The task is to find which of 9 crystals of three elements has a maximum atomic spin moment of 4.13 μB, give or take 0.10 μB. Each candidate is calculated in turn with PBE+U, using VASP.

The starting point is the volume per atom of each candidate, which earlier calculations have already supplied:

| candidate | structure | volume per atom (Å³) |
|---|---|---|
| Eu2InCo2 | P4/mbm | 23.22 |
| V4Fe2O13 | Fmmm | 12.46 |
| KFe2F5 | C2/c | 15.90 |
| CdFe2O4 | I4_1/amd | 12.28 |
| GdNb2Fe10 | Immm | 13.81 |
| SrCo7O9 | P4/mmm | 10.59 |
| Gd2In9Ru5 | I4/mmm | 20.03 |
| Eu10Au3Ru | P6_3/mmc | 33.19 |
| Mn2SO4 | Pnma | 14.47 |

The choice of candidates is guided by what earlier results show for crystals of three elements: a larger volume per atom usually comes with a larger maximum atomic spin moment. The first candidate is Eu10Au3Ru, whose maximum atomic spin moment comes out at 6.85 μB. The last result lies above the target, which calls for a smaller volume per atom. The candidate Eu2InCo2, at 23.22 Å³, yields 6.79 μB. This is too high, so the next candidate should have a smaller volume per atom: V4Fe2O13, with 12.46 Å³. It gives 4.09 μB. The target of 4.13 μB has now been reached closely enough, and this crystal ends the search after three runs.